The task is to find, among 14 crystals of four elements, a crystal whose effective hole mass is 0.56 mₑ to within 0.08 mₑ. Candidates are computed one by one with PBE in VASP 6.6.1.

The following table collects the band gap of the candidates, as found in earlier calculations.

| candidate | structure | band gap (eV) |
|---|---|---|
| K3BiSbCl9 | P3m1 | 2.68 |
| K6IBrO2 | P4/mmm | 0.94 |
| YSc2In2N5 | I4mm | 0.66 |
| LuGaIn2O6 | R3 | 2.01 |
| Cs4Sn3PbI12 | I4/m | 0.86 |
| Sc2SnPbO6 | Pmn2_1 | 2.12 |
| Al4Te2SeS | Pm | 1.48 |
| LuGa2InO6 | R3 | 2.22 |
| CaMg2HgS4 | R3m | 1.26 |
| KSrVO4 | Pnma | 3.75 |
| Ti3Pt3SiGe2 | C222_1 | 0.88 |
| Zn5CdSe3S3 | P3m1 | 1.13 |
| LaLu2YO6 | P4/mmm | 2.07 |
| Mg2ZnCd3O6 | Cm | 0.72 |

The choice is guided by what earlier results show for crystals of four elements, namely that a larger band gap mostly comes with a larger effective hole mass.

Our first choice is K6IBrO2. Its effective hole mass is 1.28 mₑ. The value exceeds the target, so we turn to a crystal with a smaller band gap. For YSc2In2N5, at 0.66 eV, the result is 0.34 mₑ. Fitting a straight line to the last two results gives a band gap of about 0.73 eV for the target. The best match left is Mg2ZnCd3O6, with 0.72 eV, and it gives 0.57 mₑ. The search is therefore over: this crystal meets the requirement.